The search covers 12 films that contain selenium and seeks a minimum direct gap of 0.501 eV, within 0.070 eV, using PBE in the unnamed code for one candidate after another. Earlier calculations provide the mean nearest-neighbour distance of every candidate. The table shows these values.

```json
[
  {"candidate": "MgSe(110)", "crystal structure": "rock salt", "film": "11.7 Å", "mean nearest-neighbour distance (Å)": 2.6286},
  {"candidate": "CdSnTeSe(11-20)", "crystal structure": "R3m", "film": "4.3 Å", "mean nearest-neighbour distance (Å)": 2.6903},
  {"candidate": "Sn2SeS(11-20)", "crystal structure": "R-3m", "film": "4.2 Å", "mean nearest-neighbour distance (Å)": 2.6830},
  {"candidate": "SnPb4Te2Se3(11-20)", "crystal structure": "R3m", "film": "6.7 Å", "mean nearest-neighbour distance (Å)": 2.8369},
  {"candidate": "Pb6Te2SeS3(110)", "crystal structure": "P2/m", "film": "11.5 Å", "mean nearest-neighbour distance (Å)": 2.8699},
  {"candidate": "MgZnSe2(11-20)", "crystal structure": "P3m1", "film": "8.3 Å", "mean nearest-neighbour distance (Å)": 2.4627},
  {"candidate": "AlCuSe2(110)", "crystal structure": "I-42d", "film": "6.0 Å", "mean nearest-neighbour distance (Å)": 2.3761},
  {"candidate": "Zn3CdSe2S2(11-20)", "crystal structure": "P3m1", "film": "8.0 Å", "mean nearest-neighbour distance (Å)": 2.3823},
  {"candidate": "CdHg4TeSe4(010)", "crystal structure": "Imm2", "film": "4.5 Å", "mean nearest-neighbour distance (Å)": 2.6371},
  {"candidate": "SnSe2(110)", "crystal structure": "I-42d", "film": "17.8 Å", "mean nearest-neighbour distance (Å)": 2.5368},
  {"candidate": "Mg6Te2SeS3(10-10)", "crystal structure": "P31m", "film": "6.4 Å", "mean nearest-neighbour distance (Å)": 2.4832},
  {"candidate": "NaLaSeO(11-20)", "crystal structure": "R3m", "film": "8.0 Å", "mean nearest-neighbour distance (Å)": 2.3745}
]
```

Among films that contain selenium, a larger mean nearest-neighbour distance mostly goes with a smaller minimum direct gap, according to earlier results. The search uses this to choose candidates. A calculation for MgSe(110), the first candidate, gives a minimum direct gap of 1.193 eV. Since the value lies above the target, the search picks SnPb4Te2Se3(11-20), whose mean nearest-neighbour distance of 2.8369 Å is larger. It gives 0.652 eV. The value is too high, so Pb6Te2SeS3(110), with a larger mean nearest-neighbour distance of 2.8699 Å, comes next and gives 0.529 eV. The result for Pb6Te2SeS3(110), 0.529 eV, matches the target of 0.501 eV, and the search stops after three runs.